# Adjustment of strain along [001] under uniaxial stress to reach the required volume per atom of SiO2 (Pna2_1)

The task is to determine the strain along [001] under uniaxial stress that brings the volume per atom of SiO2 (Pna2_1) to 15.979 Å³ within 0.010 Å³. All runs use Tersoff in LAMMPS. The accessible settings are limited to 0, +1.2, +2.4 and +3.6 %.

At 0 %, the first result is 15.752 Å³. Status: too low. Because stretching a crystal usually gives it more volume, the search moves to +2.4 %, which yields 15.911 Å³. From a straight line through the two latest results, the target falls at roughly +3.4 %. The closest available setting is +3.6 %. It yields 15.984 Å³. This satisfies the tolerance, so no further runs are needed. Total: three runs.